A search among films that contain arsenic for a given work function

The task is to find, among 8 films that contain arsenic, a crystal with a work function of 4.61 eV, within 0.08 eV. Candidates are calculated one at a time with PBE in VASP.

Previously calculated values of mean nearest-neighbour distance are as follows.

```
candidate,crystal structure,film,mean nearest-neighbour distance (Å)
Ta5Ge2As3(100),–,"9 Å, Ge at the surface",2.5925
InAs(001),–,"14 Å, As at the surface",2.8358
BaNiCuAs2(100),I-4m2,6.3 Å,2.5469
CoRhAs(010),Pnma,7.6 Å,2.3693
YAs(001),–,"12 Å, Y at the surface",2.8705
K2CuAs(010),Cmcm,19.1 Å,2.8272
CoNiAs2(11-20),P-3m1,3.6 Å,2.3196
Cs2ZrAsP(100),Immm,7.8 Å,2.9441
```

Earlier results for films that contain arsenic show that a larger mean nearest-neighbour distance mostly comes with a smaller work function. This trend guides the choice of candidates.

1. For CoNiAs2(11-20), the first candidate, the work function comes out as 4.80 eV.
2. Too high. Moving to a larger mean nearest-neighbour distance, the next candidate is CoRhAs(010) (2.3693 Å), with a result of 4.77 eV.
3. From a straight line through the last two results, the target corresponds to a mean nearest-neighbour distance of about 2.6344 Å. The nearest candidate left is Ta5Ge2As3(100), with 2.5925 Å. It gives 4.63 eV.

This matches the target within the tolerance, so this crystal is the one sought.